This search goes through 11 bismuth-doped crystals to find one with a substitution energy of 1.607 eV, within 0.200 eV. The substitution energy is calculated with r2SCAN in the unnamed plane-wave code, one candidate at a time. Earlier calculations give the change in volume per atom of each candidate, listed in the table below.

```
candidate   crystal structure                      defect  change in volume (%)
Si3Sn                  P2_1/m  Bi-doped, cell of 32 atoms                  0.71
Si3SnO8                  Immm  Bi-doped, cell of 48 atoms                  2.02
SnPb5Te4S2                 Pm  Bi-doped, cell of 24 atoms                 -0.67
InCuSe2                 I-42d  Bi-doped, cell of 32 atoms                  1.64
TaGe2                  P6_222  Bi-doped, cell of 27 atoms                  2.79
WN                    WC type  Bi-doped, cell of 36 atoms                  4.99
Ta3Nb5N8                   Pm  Bi-doped, cell of 32 atoms                  2.88
Cu2ZnSnS4               I-42m  Bi-doped, cell of 32 atoms                  2.73
TeSe5                      P1  Bi-doped, cell of 30 atoms                 -1.08
Mg2GeO4                spinel  Bi-doped, cell of 56 atoms                  2.90
TiTaNb2N4                P3m1  Bi-doped, cell of 32 atoms                  3.01
```

Since earlier results for bismuth-doped crystals show that a larger change in volume per atom mostly comes with a higher substitution energy, the change in volume per atom gives us a hint about where to look. The first candidate is Bi-doped Mg2GeO4, and its substitution energy comes out as 3.522 eV. Because the result is too high, we choose Bi-doped InCuSe2, whose change in volume per atom of 1.64 % is smaller. Its result is 1.586 eV. Here Bi-doped InCuSe2 reaches 1.586 eV and meets the target. In total, two runs were needed.